# Finding the right shear strain between [1-100] and [11-20] for a target band gap of Ge2SnN4 (R3m)

We want to find the shear strain between [1-100] and [11-20] at which Ge2SnN4 (R3m) has a band gap of 2.067 eV, to within 0.004 eV. The calculations use HSE06@PBE in GPAW 26.7.0. The geometries come from an earlier relaxation with PBEsol. Keep in mind that the runs are limited to 0, +1.2, +2.4 and +3.6 %.

At 0 %, the first result is 2.118 eV. We started at the edge of the range and landed too high. From here the search can only go one way, so we try +1.2 %. This gives 2.098 eV.

From a linear estimate, the target should lie near +3.1 %. The closest setting available is +3.6 %, giving 2.031 eV. Going by a straight line through the two latest runs, the target sits at about +2.3 %. We run at +2.4 % and obtain 2.069 eV. This is within the tolerance, and no further runs are needed.